We look for the biaxial strain in the (100) plane that brings the minimum direct gap of KAs2HO6 (P2_1/c) to 4.58 eV, to within 0.01 eV, calculating with HSE06@PBE in GPAW. Before these calculations, the structures were relaxed with a different method, PBE. Calculations were possible only at 0, +1.2, +2.4 and +3.6 %.

The search begins at +1.2 %, with a result of 4.53 eV.

The value is below the target. With only one run we cannot tell which direction helps, so we try 0 % as well, which gives 4.58 eV. That is close enough to the target of 4.58 eV, and the search stops after two runs.